The task is to find the biaxial strain in the (0001) plane at which the band gap of Al4TeSe2S (P3m1) reaches 0.86 eV, within 0.03 eV. We answer this with PBE+D2 calculations in Quantum ESPRESSO 7.5. You can pick from -1.5, -0.75, 0, +0.75 and +1.5 %, and no other settings are possible for the runs.

At 0 %, our first calculation gives 0.74 eV. Too low so far. To see which way the value moves, we try -1.5 % and get 0.47 eV. A linear estimate from the last two runs points to about +0.67 %. We take +0.75 %, the closest available setting, and get 0.86 eV. That falls within the tolerance, so the search is finished.

All runs from this page are collected below, in the order in which they were done.

```
strain (%),band gap (eV)
0,0.74
-1.5,0.47
0.75,0.86
```